# Locating the biaxial strain in the (001) plane at which TiTaAl6 (C2/m) reaches a target density

At which biaxial strain in the (001) plane does the density of TiTaAl6 (C2/m) reach 5.160 g/cm³, within 0.010 g/cm³? This is answered with PET-OMat-S calculations in UPET. The available settings are limited to -2, -1, 0, +1 and +2 %.

Starting at 0 %, the calculation gives 5.096 g/cm³. The last result was too low. Given that stretching a crystal usually lowers its density, -1 % is chosen next. It yields 5.165 g/cm³. The target is 5.160 g/cm³, and this result is within tolerance. The search ends after two runs.